The target is a mean nearest-neighbour distance of 1.7699 Å for B2AsN (P-4m2), within 0.0020 Å. The setting to vary is pressure. Each run uses r2SCAN in GPAW 26.7.0. The settings at which a calculation may be performed are restricted to 0, 3, 6 and 9 GPa.

The first result is 1.7737 Å. It comes from the run at 3 GPa.

So far the result was too high. It is known that pressure usually brings the atoms closer together. That pointed to 6 GPa as the next setting. The run gave 1.7651 Å. Between 3 GPa and 6 GPa there is no other setting. The target, 1.7699 Å, falls between their results. Neither is close enough. The best result is 1.7737 Å, from 3 GPa. Interpolating linearly gives an estimate of about 4.3 GPa.